Using PET-OMat-S in UPET 0.3.1, runs on V3As (Pm-3n) are made at several values of biaxial strain in the (110) plane until the density comes to 7.06 g/cm³, within 0.01 g/cm³. It should be recorded that runs were possible at 0, +0.5, +1 and +1.5 % and at no other settings.

Starting at 0 %, the calculation yielded 7.14 g/cm³.

Since the value so far is too high and stretching a crystal usually lowers its density, the search continued with +1 %. This run gave 7.06 g/cm³. The result agrees with the target of 7.06 g/cm³ within the tolerance, so no further runs are needed. The search took two runs.